The task is to find, among 12 point defects in crystals that contain tantalum, a crystal whose substitution energy is -2.6 eV, to within 0.2 eV. Each candidate is calculated in turn with PBE in the unnamed code.

The table below lists the change in volume per atom of each candidate, taken from earlier calculations.

```
candidate,crystal structure,defect,change in volume (%)
TaWMoP3,P3m1,"As-doped, cell of 24 atoms",1.0
TaNbAsP,Imm2,"Sb-doped, cell of 36 atoms",1.2
TaWN2,Pmm2,"As-doped, cell of 24 atoms",5.3
TaNb3C3,R3m,"Ti-doped, +1.5% biaxial strain in the (0001) plane, cell of 28 atoms",-0.3
TaW3Si8,I4/mmm,"As-doped, cell of 24 atoms",0.8
TiTa3C4,Pmmm,"Nb-doped, cell of 32 atoms",0.0
TaW2Mo2N5,P-6m2,"V-doped, cell of 40 atoms",-0.8
YTaO4,P2_1,"H-doped, cell of 24 atoms",0.2
TaCo2Ir,P4/mmm,"Au-doped, cell of 32 atoms",0.6
Zr3Ta2C5,R-3m,"Ti-doped, cell of 30 atoms",-1.3
TaNb3Sb4,Cm,"Mo-doped, cell of 32 atoms",-0.5
TaV4Cr,F-43m,"Nb-doped, cell of 24 atoms",0.1
```

Earlier results for point defects in crystals that contain tantalum show that those with a larger change in volume per atom mostly have a higher substitution energy, and this guides the choice of candidates.

1. The first candidate is As-doped TaWMoP3, with a substitution energy of 1.0 eV.
2. This is too high, so a crystal with a smaller change in volume per atom comes next: V-doped TaW2Mo2N5, with -0.8 %. It gives -2.6 eV.

This matches the target within the tolerance, so this crystal is the one we were looking for.